The question addressed here is the strain along [0001] under uniaxial stress needed for the minimum optical phonon frequency of WMo2 (CdI2 type) to reach 174.75 cm⁻¹ within 0.50 cm⁻¹. It is answered by PBEsol calculations run in CP2K. Calculations are available only at -1.5, 0, +1.5 and +3 %.

A first calculation at 0 % yields 178.86 cm⁻¹.

Since the result is too high and its dependence on the setting is not yet known, a second run follows at +3 %. It yields 184.11 cm⁻¹.

From a linear estimate through the last two points, the target lies at about -2.3 %. The next run therefore uses -1.5 % and gives 175.03 cm⁻¹.

This lies within the tolerance, and the search ends after three runs.